## Finding the share of Al replaced by Sc that gives AlBN2 (P3m1) a chosen band gap

In this search, the setting that changes is the share of Al replaced by Sc, and the goal is a band gap of 4.933 eV for AlBN2 (P3m1), within 0.100 eV. All runs use HSE06 in Quantum ESPRESSO 7.5. The crystal structures used here had been relaxed beforehand with a different method, PBEsol. Only the following settings can be computed: 0, 33.3, 66.7 and 100 %.

We begin at 66.7 %, which gives 3.631 eV.

This falls short of the target. One result alone cannot tell us the direction to go, so we try 0 % next and get 5.554 eV.

A straight line through the last two runs reaches the target at about 22 %. The nearest available setting is 33.3 %, which gives 4.937 eV.

The value now falls within the accepted range around the target, so the search is complete after three runs.